We look for a crystal with a density of states near the Fermi level of 0.422 states/eV per atom within 0.020 states/eV per atom among 13 crystals that contain titanium. Each candidate gets its own rVV10 calculation in Quantum ESPRESSO. All structures were relaxed with PBEsol before these calculations. Each candidate comes with a known mean atomic mass, listed below.

```
candidate  structure  mean atomic mass (u)
Sr2TiNbO6     P4/mmm                    41
ZrHfTiN3        Imm2                    60
TiTe       NiAs type                    88
TiS        NiAs type                    40
TiTaRu2       P4/mmm                   108
Ti4VN5          R-3m                    31
HfTiN           Cmmm                    80
Ti3Sn           Cmcm                    66
Ti2CN           R-3m                    30
HfTiSi4         F222                    56
TiNbWN3         P3m1                    61
TiSi            Pnma                    38
TiNbMoN3        P3m1                    46
```

Among crystals that contain titanium, a higher mean atomic mass mostly goes with a higher density of states near the Fermi level, according to earlier results. This guides our choice of candidates.

ZrHfTiN3 comes first. Its density of states near the Fermi level is 0.383 states/eV per atom. The value lies below the target, so the next candidate has a higher mean atomic mass: Ti3Sn at 66 u, giving 0.936 states/eV per atom. A straight line through the last two results places the target at a mean atomic mass of about 60 u. Among the remaining candidates, TiNbWN3 comes nearest, with 61 u, and gives 0.424 states/eV per atom. With this the target 0.422 states/eV per atom is reached, and this crystal is our answer. The search uses three runs.